# Pressure and the Fermi velocity of CoNiSiGe (Pmmm)

The task is to find the pressure at which the Fermi velocity of CoNiSiGe (Pmmm) reaches 4.75 ×10⁵ m/s, within 0.01 ×10⁵ m/s. PBE calculations in SIESTA 5.4.2 provide the answer. Before these runs, PBEsol relaxes each crystal structure. The setup permits calculations at 0, 3, 6, 9 and 12 GPa and at no other settings.

Starting at 9 GPa, the result is 4.72 ×10⁵ m/s.

The value falls short of the target. A single run gives no direction, so we try 12 GPa next and get 4.75 ×10⁵ m/s.

This is close enough to 4.75 ×10⁵ m/s to meet the tolerance, so no further runs follow.